Selecting from crystals that contain zirconium by effective electron mass

This entry records a search among 12 crystals that contain zirconium for one with an effective electron mass of 0.512 mₑ, within 0.030 mₑ. Candidates are calculated one after another with WC, using Quantum ESPRESSO. The geometries come from an earlier relaxation with PBE. Earlier calculations give the following minimum direct gap for the candidates:

\begin{tabular}{lrr}
\hline
candidate & structure & minimum direct gap (eV) \\
\hline
ZrGe3O8 & C222 & 2.2 \\
ZrHf3O8 & P-4m2 & 4.3 \\
ZrHf3O8 & C222 & 4.3 \\
ZrHfGe2O8 & I-4 & 3.9 \\
Ba2ZrTiO6 & Fm-3m & 2.3 \\
KZr2BiO6 & C2/m & 3.1 \\
Mg2ZrSnO6 & P4/mmm & 1.0 \\
ZrHfS4 & P-4m2 & 0.8 \\
ZrHfO4 & P-4m2 & 4.3 \\
ZrTi3O8 & C222 & 2.2 \\
Ba2ZrTiO6 & Amm2 & 3.1 \\
Ca2ZrSnO6 & P4/mmm & 2.8 \\
\hline
\end{tabular}

The choice is guided by earlier results for crystals that contain zirconium: in these, the effective electron mass is mostly larger where the minimum direct gap is larger. The first calculation, for KZr2BiO6, gives an effective electron mass of 1.305 mₑ. Too high, so ZrHfS4 is chosen next for its smaller minimum direct gap of 0.8 eV. Its result is 0.499 mₑ. That matches the target of 0.512 mₑ, and the search stops after two runs.